### Searching crystals of space group Pmmm for a target volume per atom

Below, 12 crystals of space group Pmmm are examined one at a time until one has a volume per atom within 0.600 Å³ of 10.240 Å³. Each volume per atom is calculated with PBEsol in VASP. The mean atomic mass of each candidate is already known and is listed below.

| candidate | mean atomic mass (u) |
|---|---|
| ZrHfSiSnSe8 | 87.4 |
| ZrNb3Si4 | 60.3 |
| Sr2Tl2PN | 104.8 |
| Ti3NbC4 | 35.6 |
| MnFeCoNi5 | 57.9 |
| MgZn3Cd2O6 | 45.1 |
| TiTaSiGe | 82.4 |
| BaSrTiSnO6 | 48.8 |
| TiTaMo2 | 105.2 |
| TaIrO4 | 72.9 |
| Co2IrRuSi8 | 53.0 |
| FeNi2Pt | 92.1 |

For crystals of space group Pmmm, earlier results suggest that a higher mean atomic mass usually comes with a larger volume per atom, and the search follows this.

The search begins with TiTaSiGe, and the result is 15.485 Å³. The value is too high, which points to a lower mean atomic mass. The next choice, ZrNb3Si4 at 60.3 u, yields 15.910 Å³. The rule of thumb fails for ZrNb3Si4, whose result lies further from the target. So the mean atomic mass is not the only thing that counts. We continue the search. Since the result exceeds the target, the next choice is MgZn3Cd2O6, whose mean atomic mass of 45.1 u is lower. It yields 10.938 Å³. Since the result exceeds the target, the next choice is Ti3NbC4, whose mean atomic mass of 35.6 u is lower. It yields 10.201 Å³. So this is the crystal that was looked for, and no further candidates need to be checked.